Search over biaxial strain in the (0001) plane for a target volume per atom of ZnSiN2 (P3m1)

To find the biaxial strain in the (0001) plane giving ZnSiN2 (P3m1) a volume per atom of 11.00 Å³ (tolerance 0.03 Å³), a series of PBE calculations was run in VASP. Permitted settings for the runs: -1.2, 0, +1.2 and +2.4 %.

The search starts at -1.2 %, with a result of 10.57 Å³.

Given that the present value is too low and that stretching a crystal usually gives it more volume, the appropriate next setting is 0 %. It gives 10.77 Å³.

The linear estimate is +1.4 %. The next run is therefore at +1.2 %, and it gives 10.98 Å³.

This is within the tolerance, and the search ends.